Crystals of space group Amm2 that contain oxygen screened for a prescribed shear modulus

A shear modulus of 21.3 GPa, within 2.0 GPa, is the target of this search among 10 crystals of space group Amm2 that contain oxygen. For each candidate, the shear modulus is obtained from a separate MACE-MPA-0 calculation in MACE. For each candidate, the volume per atom obtained in earlier calculations is shown below.

| candidate | volume per atom (Å³) |
|---|---|
| IrMoO5 | 13.621 |
| MnFeS2O8 | 12.661 |
| ZrHfAl4O10 | 11.398 |
| ZnCdSn4O10 | 14.099 |
| ZnCdSi4O10 | 10.418 |
| La2YScO6 | 15.349 |
| MgZnCd2S2O2 | 19.692 |
| ZnCdGe4O10 | 11.808 |
| Ba2Zr4SnPbO12 | 15.329 |
| La2YAlO6 | 14.508 |

For crystals of space group Amm2 that contain oxygen, it is known from earlier results that a larger volume per atom is mostly accompanied by a lower shear modulus. This trend is used to select the next candidate.

For ZnCdSi4O10, the first candidate, the calculated shear modulus is 69.9 GPa. A larger volume per atom is sought in the next candidate because the last result lies above the target. This leads to MgZnCd2S2O2, with 19.692 Å³, which gives 20.3 GPa. The search ends here, since this crystal reaches the target of 21.3 GPa within the tolerance after two runs.